**Screening crystals that contain strontium by volume per atom**

We set out to find which of 12 crystals that contain strontium has a volume per atom of 11.76 Å³, within 0.08 Å³, calculating the volume per atom with MACE-MPA-0+D3(BJ) in MACE 0.3.16 for one candidate at a time. For each candidate we already had the mean atomic mass, as shown in the following table.

```
candidate,structure,mean atomic mass (u)
Sr3Ti2SnO9,Cmmm,41
SrSnO3,Imma,51
SrCaHf2O6,P4/mmm,58
Sr3Sn2O7,I4/mmm,51
Ba2Sr2ZrHf3O12,P4mm,63
SrAgPO4,Cmcm,41
BaSrZrTiO6,F-43m,46
SrCaTi2O6,P4/mmm,32
BaSrTi2O6,R3m,42
BaSrZr2O6,Cmmm,50
Sr2HfSnO6,P4/m,57
Ba2SrTi3O9,Amm2,43
```

For crystals that contain strontium, previous results indicate that the volume per atom tends to be larger where the mean atomic mass is higher, and the choice of the next candidate followed this trend.

We began with Ba2SrTi3O9 and obtained a volume per atom of 12.73 Å³. That was higher than wanted, so the search continued with SrCaTi2O6, which has a lower mean atomic mass at 32 u. Its result was 11.78 Å³. This is the crystal that was sought, so the search ended here after two runs.